Calculations with PBE in SIESTA are used to locate the biaxial strain in the (001) plane at which the density of states near the Fermi level of NiSb2 (Pnnm) equals 0.50 states/eV per atom to within 0.01 states/eV per atom. Runs are available only at -2.4, -1.2, 0, +1.2 and +2.4 %.

Run 1 at 0 %: 0.45 states/eV per atom.

Too low, but one run gives no direction. A second run at +2.4 % yields 0.50 states/eV per atom. The search is complete after two runs, since this value is within the tolerance.